The goal is a strain normal to the plane of 2.38 % for WMoSi4 (Cmme), within 0.20 %, by adjusting the biaxial strain in the (010) plane. The runs below were done with CHGNet 0.3.0 in the chgnet package. Only the following settings can be run: -2, -1, +1 and +2 %.

Starting at +2 %, the calculation gives −1.94 %. Here it helps to recall that a crystal that is stretched in a plane usually gets thinner across it. The value is currently too low, so the next run uses −1 % and gives 1.19 %.

Fitting a straight line to the last two runs gives roughly −2.1 %. Taking the nearest available setting, −2 %, the result is 2.51 %. That is within tolerance of the target, so the search stops here.